This search aimed to find the share of S replaced by Se that brings the density of LaS (rock salt) to 6.606 g/cm³, within 0.040 g/cm³. All runs used PET-OMAD-S in UPET 0.3.1. Runs were only possible at 0, 25, 50, 75 and 100 %.

At 25 %, the first calculation gave 6.032 g/cm³. Too low. With only one point the direction was unclear, so we ran a second calculation at 75 %, which gave 6.398 g/cm³.

The direction was right, but the step fell short. We went further, to 100 %, and got 6.633 g/cm³. This was within the tolerance, so the search ended after three runs. Between the runs, interpolation placed exactly 6.606 g/cm³ at about 97.1 %.

Below, the runs described so far are listed in the order they were carried out.

| share replaced (%) | density (g/cm³) |
|---|---|
| 25 | 6.032 |
| 75 | 6.398 |
| 100 | 6.633 |